# Target volume per atom for Si7Sn (Pm): search over biaxial strain in the (100) plane

This search targets a volume per atom of 22.388 Å³, within 0.040 Å³, for Si7Sn (Pm), varying the biaxial strain in the (100) plane. All runs use PBE in the unnamed plane-wave code. Calculations are available only at the following settings: -0.75, 0, +0.75 and +1.5 %.

Starting at 0 %, the calculation returns 22.085 Å³. It is known that stretching a crystal usually gives it more volume. As the value was too low, the search moved to +0.75 %, and the result was 22.365 Å³. With 22.365 Å³ at +0.75 %, the target of 22.388 Å³ is met. In total, two runs were made.